**Which of the crystals that contain strontium has the wanted maximum zone-centre phonon frequency without LO shift?**

Using PBEsol in the unnamed plane-wave code, we calculate the maximum zone-centre phonon frequency without LO shift of 10 crystals that contain strontium one at a time until one reaches 1874 cm⁻¹, within 20 cm⁻¹. The mean atomic mass is known for all candidates. The table collects it.

| candidate | mean atomic mass (u) |
|---|---|
| SrC2 (C2/m) | 37.21 |
| Sr2TiRuO6 (P4/mmm) | 42.02 |
| Sr6SeCN2 (P4/mmm) | 64.47 |
| SrZr2PbO6 (I-42m) | 57.33 |
| SrTi2SnO6 (Amm2) | 39.81 |
| SrZnCdAs2 (P3m1) | 83.05 |
| SrF2 (fluorite) | 41.87 |
| SrCoTeO (Cmcm) | 72.54 |
| Sr2Ca2As2O (Imm2) | 60.18 |
| SrZrSi2 (Amm2) | 58.75 |

Earlier results on crystals that contain strontium point to a trend: where the mean atomic mass is higher, the maximum zone-centre phonon frequency without LO shift is mostly lower. This trend guides the choice.

We start with Sr2Ca2As2O, whose maximum zone-centre phonon frequency without LO shift comes out at 406 cm⁻¹. Too low. A lower mean atomic mass should help, so we try SrC2 (37.21 u) and get 1878 cm⁻¹. The result lies within the tolerance of the target, which makes this the crystal we seek.